**Searching crystals that contain mercury for a target band gap**

Which of 15 crystals that contain mercury has a band gap of 1.503 eV, within 0.070 eV? We calculate the band gap one candidate at a time with LAK in VASP. For the structures, we relied on a prior relaxation with r2SCAN. Below is the mean atomic mass for all candidates, known before the search starts.

\begin{tabular}{lr}
\hline
candidate & mean atomic mass (u) \\
\hline
Hg4Te2SeS (P3m1) & 146.1 \\
HgCdTe2 (P3m1) & 142.1 \\
MgCd4HgSe3S3 (Cm) & 84.0 \\
HgPb3Se4 (R-3m) & 142.3 \\
HgPb2S3 (Immm) & 118.5 \\
HgPbTe2 (R-3m) & 165.7 \\
ZnHgSe2 (Cm) & 106.0 \\
MgCd4HgSeS5 (Cm) & 76.2 \\
ZnHgSeS (P3m1) & 94.3 \\
Hg2GeSe4 (I-4) & 112.8 \\
HgSn3Se4 (R-3m) & 109.1 \\
HgPt2S3 (P-3m1) & 114.5 \\
CdHgPbTe2Se (Cm) & 142.4 \\
Hg6TeS5 (C2) & 124.3 \\
Al2Hg3S6 (R3) & 77.1 \\
\hline
\end{tabular}

For crystals that contain mercury, earlier calculations suggest that the mean atomic mass and the band gap tend to move in opposite directions: a higher mean atomic mass mostly means a smaller band gap. That guides which candidate to try. The first candidate is ZnHgSeS, and its band gap comes out as 0.952 eV. Below the target. MgCd4HgSeS5 has a lower mean atomic mass, 76.2 u, and gives 1.738 eV. Drawing a straight line through the last two points, the target should sit at a mean atomic mass near 81.6 u. The closest remaining candidate is MgCd4HgSe3S3 at 84.0 u, which gives 1.464 eV. This crystal meets the requirement, which finishes the search after three runs.